A target transverse speed of sound among crystals that contain nickel

We searched 10 crystals that contain nickel for one with a transverse speed of sound of 2.721 km/s, within 0.030 km/s, computing the transverse speed of sound of each candidate in turn with EAM in LAMMPS 22 Jul 2025. Earlier calculations provide the mean nearest-neighbour distance for the candidates, as summarised in the table.

| candidate | mean nearest-neighbour distance (Å) |
|---|---|
| Co2NiCu (P-6m2) | 2.50 |
| Fe6CoNi2Pd2Pt (Cm) | 2.54 |
| NiPdPt (P3m1) | 2.60 |
| Fe4Ni2PdPt (P4/mmm) | 2.56 |
| Ta2Ni (I4/mcm) | 2.57 |
| Ni2Pd (I4/mmm) | 2.52 |
| Al2NiPt5 (I4/mmm) | 2.73 |
| Al8Co3Ni (Pm-3m) | 2.43 |
| Ni7Pd (Fm-3m) | 2.53 |
| NiCu6Pt (P4/mmm) | 2.53 |

In earlier results for crystals that contain nickel, the transverse speed of sound was mostly lower where the mean nearest-neighbour distance was larger. The search uses this as a guide.

For Ni2Pd, the first candidate, the transverse speed of sound is 2.326 km/s. This is too low, so we turned to a crystal with a smaller mean nearest-neighbour distance: Al8Co3Ni, whose mean nearest-neighbour distance is 2.43 Å, gives 3.155 km/s. Joining the last two results by a straight line suggests a mean nearest-neighbour distance of roughly 2.48 Å. The closest remaining candidate is Co2NiCu, at 2.50 Å, which yields 2.730 km/s. The target, 2.721 km/s, is thus matched within the tolerance, and the search ends with this crystal after three runs.